The task is to determine the biaxial strain in the (0001) plane that brings the elastic constant C13 of GaInN2 (P3m1) to 82.28 GPa ± 0.90 GPa, by calculations with PBEsol in Quantum ESPRESSO. The accessible settings are limited to -1.2, 0, +1.2 and +2.4 %.

Starting at 0 %, the calculation returns 93.63 GPa.

The value is above the target, but the direction of change is not yet known. At +2.4 %, a second run gives 82.40 GPa.

This is within the tolerance, and the search ends.